A search over crystals that contain gallium for a given band gap

Which of these 9 crystals that contain gallium has a band gap of 0.473 eV, within 0.100 eV? To find out, I calculate the band gap for one candidate at a time with PBEsol in SIESTA. The crystal structures were relaxed beforehand with a different method, r2SCAN.

The table below gives the known mean atomic mass of each candidate.

```
candidate   structure  mean atomic mass (u)
AlGaIn2N4        P3m1                    48
Sc4GaN5          I4/m                    32
Ga2S3             R-3                    47
ScGaO3            R3m                    33
AlGa2N3        Cmc2_1                    35
AlGa3P4           R3m                    45
GaWB             Cmcm                    88
AlGa3InN5          Cm                    42
Li4Al3GaO8         P1                    19
```

In earlier results for crystals that contain gallium, the ones with a higher mean atomic mass were mostly the ones whose band gap was smaller, and that guided the order of the search.

First came AlGa3P4. Its band gap came out at 1.471 eV. The result lies above the target. The next candidate was AlGaIn2N4, with a higher mean atomic mass of 48 u, and it gave 0.551 eV. Since that is close enough to 0.473 eV, this crystal is the one the search was meant to find, and the search ends after two runs.